Question: at which pressure does the lattice parameter c of SiSn3O8 (P2/m) reach 9.162 Å, within 0.004 Å? Calculations with PBEsol in VASP answer it. Runs are possible only at 0, 5, 10 and 20 GPa.

At 0 GPa, the first result is 9.315 Å. The current result is too high. It is known that pressure usually shortens the lattice parameters. This points to 10 GPa, which gives 9.171 Å. The direction is right, but the step is too short. At 20 GPa, the value becomes 9.162 Å. That is within the tolerance. The search ends after three runs.